### Biaxial strain in the (001) plane as a control on the Fermi velocity of TaC (rock salt)

The aim here is to find the biaxial strain in the (001) plane at which TaC (rock salt) attains a Fermi velocity of 9.707 ×10⁵ m/s, to within 0.010 ×10⁵ m/s. The Fermi velocity is computed with PBE in VASP. No settings other than -2.4, -1.6, -0.8 and 0 % were considered in the runs.

The search opens with a run at −0.8 %, which gives 9.528 ×10⁵ m/s. That falls short of the target. To learn which way the value moves, a second run is made at −1.6 %, yielding 9.611 ×10⁵ m/s. From a linear estimate based on the last two runs, the target should lie near −2.53 %. A run at the nearest available setting, −2.4 %, gives 9.707 ×10⁵ m/s. The value falls within the tolerance, and the search stops here, having used three runs.